We look for the biaxial strain in the (001) plane at which ZrO2 (Pca2_1) has a volume per atom of 11.00 Å³, within 0.02 Å³. All runs use PBEsol in GPAW. The available settings are limited to -3, -2, -1 and 0 %.

We start at 0 % and obtain 11.14 Å³. The value so far is too high. Since stretching a crystal usually gives it more volume, the next run used -1 %, which gave 11.00 Å³. This is within tolerance of the target, so the search ends.